## Setting the volume per atom of WMo3S8 (Pmm2) through the biaxial strain in the (010) plane

The volume per atom of WMo3S8 (Pmm2) is to be brought to 17.21 Å³, within 0.03 Å³. The required biaxial strain in the (010) plane is found by runs with CHGNet 0.3.0+D3(BJ), done in the chgnet package. Runs are possible only at -1.6, -0.8, 0, +0.8 and +1.6 %.

The first run is made at 0 %. It gives 17.55 Å³. The present value is too high. The side to search is set by a known relation: stretching a crystal usually gives it more volume. Accordingly -0.8 % is used. It yields 17.38 Å³. The target is placed at about -1.60 % by a straight line through the last two runs. The run at -1.6 %, the nearest setting, gives 17.22 Å³. The result is close enough to 17.21 Å³, and the search is complete.